The task is to find the biaxial strain in the (100) plane at which the strain normal to the plane of HfPdSe4 (P2/m) reaches 4.194 %, within 0.400 %. We answer this with rev-vdW-DF2 calculations in VASP 6.6.1. Runs are limited to -3, -1.5, +1.5 and +3 %, and no other setting can be chosen.

Our first setting is -1.5 %. The result is 1.865 %.

The next run uses -3 %. It was chosen because the value so far is too low and because a crystal that is stretched in a plane usually gets thinner across it. The result is 4.105 %.

This meets the target within the tolerance, and the search is complete after two runs.